This search asks at which biaxial strain in the (0001) plane MnFe2Ni9 (P-3m1) reaches a maximum atomic spin moment of 3.017 μB, within 0.007 μB. Quantum ESPRESSO with PBEsol supplies the values. Only the settings -1.5, -0.75, 0, +0.75 and +1.5 % are available for a run, and the search stays within them.

At +0.75 %, the first calculation yields 3.119 μB. Too high, and with only one run we cannot yet choose a direction. At -0.75 %, the second run yields 3.050 μB. A linear estimate from the last two runs puts the target near -1.47 %. We run the nearest available setting, -1.5 %, and obtain 3.018 μB. The result falls within the tolerance, which completes the search.

The table below lists every run described above, in the order in which we make them.

\begin{tabular}{lr}
\hline
strain (\%) & max. spin moment of an atom (μB) \\
\hline
0.75 & 3.119 \\
-0.75 & 3.050 \\
-1.5 & 3.018 \\
\hline
\end{tabular}